### Identification of a crystal with the required formation energy among crystals of four elements

The search covers 14 crystals of four elements, with a target formation energy of −0.709 eV/atom and a tolerance of 0.070 eV/atom. Calculations are made with r2SCAN in VASP, one candidate at a time. The table below lists the mean nearest-neighbour distance of every candidate, as obtained in earlier calculations.

```
candidate           mean nearest-neighbour distance (Å)
Na4SrSeC (P-6m2)                                  2.793
NbCu3Se2S2 (Cmm2)                                 2.352
Sr2NbSnO6 (P4/mmm)                                2.197
HfCoNiSi2 (C2/m)                                  2.353
Ga6SbAs2P3 (Cm)                                   2.399
Ag10SbPS8 (Cm)                                    2.422
In2Ag2Au3Si3 (Pm)                                 2.622
TiTaNb2Ru8 (R3m)                                  2.673
Mg2GeSnO4 (Cm)                                    2.031
Zn3Be2Se4S (R3m)                                  2.301
AlGa5SbAs5 (P2)                                   2.473
MgZn2SnO4 (C2/m)                                  2.118
Zr2Hf2CN3 (C2/m)                                  2.271
BeAg2GeS4 (I-42m)                                 2.257
```

Earlier results for crystals of four elements show that those with a larger mean nearest-neighbour distance mostly have a higher formation energy. This is used to guide the choice of candidates.

For TiTaNb2Ru8, the first candidate, the formation energy comes out as −0.083 eV/atom.

Too high. A smaller mean nearest-neighbour distance is chosen next, that of Ag10SbPS8 (2.422 Å), which yields −0.168 eV/atom.

This is too high, so a crystal with a smaller mean nearest-neighbour distance is taken next: Zn3Be2Se4S, with 2.301 Å. It gives −0.859 eV/atom.

The linear estimate based on the last two results is a mean nearest-neighbour distance of 2.327 Å. NbCu3Se2S2, with 2.352 Å, is the closest candidate left, and −0.677 eV/atom is obtained.

This matches −0.709 eV/atom within the tolerance, so the search is concluded with this crystal.